## Finding the share of In replaced by Ga that gives ScInN2 (P3m1) a chosen shear modulus

Goal: a shear modulus of 59.19 GPa for ScInN2 (P3m1), within 0.50 GPa, by choosing the share of In replaced by Ga. Method: PBE, run in the unnamed code. Runs are available only at 0, 33.3, 66.7 and 100 %.

At 0 %, the first run yields 48.20 GPa.

The first run used an extreme setting. Its value is too low. Only settings on one side remain. The next run uses 66.7 %. It gives 56.14 GPa.

The last two runs define a straight line. That line hits the target at roughly 92 %. The run at 100 %, the nearest setting, gives 58.90 GPa.

This falls within the tolerance. No further runs are needed.